The question here is which shear strain between [110] and [001] gives BaZrO3 (cubic perovskite) a mean nearest-neighbour distance of 2.2693 Å, within 0.0005 Å, and we settled it with PET-MAD-S 1.6 calculations in UPET 0.3.1. The available runs are restricted to 0, +1.5, +3 and +4.5 %, and intermediate settings were not computed.

At +4.5 %, the starting point, the result is 2.2661 Å.

With the first run at an extreme setting giving too low a value, there was only one way to go, and +3 % was run next, giving 2.2691 Å.

This lies within the tolerance around the target of 2.2693 Å, so the search ends after two runs.